The question addressed is which biaxial strain in the (001) plane brings the mean nearest-neighbour distance of RbCaInP2 (P-4m2) to 2.8644 Å, within 0.0030 Å. Answers are obtained from PBEsol calculations carried out in Quantum ESPRESSO. Calculations are available only at the following settings: -2.4, -1.2, 0, +1.2 and +2.4 %.

Starting at +2.4 %, one obtains 2.8772 Å.
So far the value is too high. It is known that stretching a crystal usually moves its atoms apart. The search therefore moves to +1.2 %, and the result is 2.8641 Å.
With this result inside the tolerance, the search is complete after two runs.